# Finding the biaxial strain in the (001) plane that gives Pd3PtSiGe3 (Pm) the wanted density

Goal: the biaxial strain in the (001) plane that brings the density of Pd3PtSiGe3 (Pm) to 10.01 g/cm³, within 0.02 g/cm³. Each run is a calculation with PET-MAD-S 1.6 in UPET. For reference, the settings that can be run are -2, -1, 0, +1 and +2 %. Values in between cannot be computed directly.

First run: at 0 %, the value is 9.91 g/cm³.

So far the result is too low. It is known that stretching a crystal usually lowers its density. That points to -1 % as the next setting, and it gives 10.01 g/cm³. That is close enough to the target of 10.01 g/cm³, and the search stops after two runs.